Finding the strain along [001] under uniaxial stress that gives Sc3HfN4 (Pm-3m) its desired density

The aim here is to find the strain along [001] under uniaxial stress at which Sc3HfN4 (Pm-3m) attains a density of 6.522 g/cm³, to within 0.009 g/cm³. The answer comes from calculations with revPBE, run in SIESTA. Calculations are available only at the following settings: -1.5, 0, +1.5 and +3 %.

Starting at 0 % gives a value of 6.579 g/cm³. It is well established that stretching a crystal usually lowers its density. As the current result was too high, the setting +1.5 % was the sensible next choice, and it returned 6.519 g/cm³. That is close enough to the target of 6.522 g/cm³, so the search stops after two runs.